We sought the share of S replaced by Se at which the mean nearest-neighbour distance of NaInS2 (R-3m) reaches 2.6729 Å, within 0.0040 Å. The mean nearest-neighbour distance was calculated with LDA in GPAW 26.7.0. Only 0, 25, 75 and 100 % are available as settings for the runs.

We started at 75 %. This gives 2.7291 Å. Since the result is too high, we tried 100 % to see the trend. It gives 2.7856 Å. Since the result moved away from the target, we tried 0 % instead. It gives 2.6614 Å.

The target lies between the results at 0 % and 75 %. The next run is at 25 %, between the two. It gives 2.6714 Å. This is within the tolerance, and the search ends. An interpolation between the runs places exactly 2.6729 Å at about 26.3 %.